Target: a Fermi velocity of 3.938 ×10⁵ m/s (within 0.009 ×10⁵ m/s) for TiCu (P4/nmm). The biaxial strain in the (001) plane is varied and each setting is calculated with LDA in VASP 6.6.1. The geometries were relaxed with PBEsol prior to these calculations. Calculations are available only at 0, +0.75, +1.5 and +2.25 %.

The first run, at +1.5 %, gives 3.808 ×10⁵ m/s. The value is below the target. With one point the direction is unknown, so the next run is at 0 %, giving 3.938 ×10⁵ m/s. This satisfies the tolerance. No more settings are tried.